Choosing from crystals that contain calcium by formation energy

I looked for a crystal among 14 crystals that contain calcium with a formation energy of -3.240 eV/atom within 0.100 eV/atom, calculating one candidate at a time with PBEsol in Quantum ESPRESSO.

Previous calculations provide the volume per atom for all candidates, as follows:

```
candidate           volume per atom (Å³)
SrCaZnN2 (Cmcm)                     17.1
CaCd (CsCl type)                    26.8
CaTiO3 (I4/mcm)                     11.1
Ca2ZnAs2 (I4/mmm)                   27.2
CaIn2Si2 (P4mm)                     27.1
CaCuS2 (P4/mmm)                     19.2
SrCaW2S6 (P4/mmm)                   20.7
Ca2PI (R-3m)                        28.5
SrCaScGeO6 (F-43m)                  11.9
CaSn2Sb2 (P-3m1)                    30.8
Ca3Ag3AsP2 (P-6)                    19.6
CaZnF4 (Cmmm)                       13.5
Ca4SO3 (Pm-3m)                      16.1
CaNi2P2 (I4/mmm)                    13.8
```

Among crystals that contain calcium, a larger volume per atom has mostly gone with a higher formation energy in earlier results. That guided the choice here.

First candidate: CaZnF4, giving -3.083 eV/atom. Since the value is too high, the next choice is SrCaScGeO6, whose volume per atom is smaller at 11.9 Å³. The result is -2.657 eV/atom. Against the rule of thumb, SrCaScGeO6 moved the value away from the target. The volume per atom evidently does not decide alone. I continued from there. Since the value is too high, the next choice is CaTiO3, whose volume per atom is smaller at 11.1 Å³. The result is -3.257 eV/atom. So this crystal is the one that was wanted, and no further candidates need to be checked.